Matching a wanted volume per atom among crystals of two elements

Which of 15 crystals of two elements has a volume per atom of 7.4 Å³, within 1.0 Å³? I calculated the volume per atom with PBE+D3 in CP2K, one candidate at a time.

The mean atomic mass is already known for all candidates, as listed here:

| candidate | mean atomic mass (u) |
|---|---|
| CdAs2 (I4_122) | 87.4 |
| SiO2 (rutile) | 20.0 |
| Li2O (antifluorite) | 10.0 |
| SiO2 (P3_221) | 20.0 |
| LuN (rock salt) | 94.5 |
| BAs (zinc blende) | 42.9 |
| GaAg (WC type) | 88.8 |
| HgTe (wurtzite) | 164.1 |
| AgF2 (Pbca) | 48.6 |
| SeO2 (Pmc2_1) | 37.0 |
| CuBi (NiAs type) | 136.3 |
| InCu (CsCl type) | 89.2 |
| Si3C5 (P-43m) | 18.0 |
| CdSe (rock salt) | 95.7 |
| NaSb (zinc blende) | 72.4 |

Earlier results for crystals of two elements show that those with a higher mean atomic mass mostly have a larger volume per atom, and I used this to guide my choice.

I started with GaAg, which gives 16.9 Å³.

The value is too high, so the next candidate has a lower mean atomic mass: BAs, at 42.9 u, giving 13.8 Å³.

That is too high, so next comes a crystal with a lower mean atomic mass: Li2O, with 10.0 u. It gives 8.0 Å³.

With this, the search is over: this crystal is the one I was after.